We seek the biaxial strain in the (001) plane for which the minimum optical phonon frequency of TiO2 (Fd-3m) equals 52.08 cm⁻¹ within 1.00 cm⁻¹. The calculations are done with LDA using Quantum ESPRESSO 7.5. Runs were possible only at the settings 0, +0.75, +1.5 and +2.25 %.

Run one is at 0 %, with a result of 30.99 cm⁻¹.

Since the first setting lies at one end of the range, a result that is too low leaves only one side open. The search moves to +1.5 %. This run gives 51.73 cm⁻¹. The result is within the tolerance. No further runs are needed.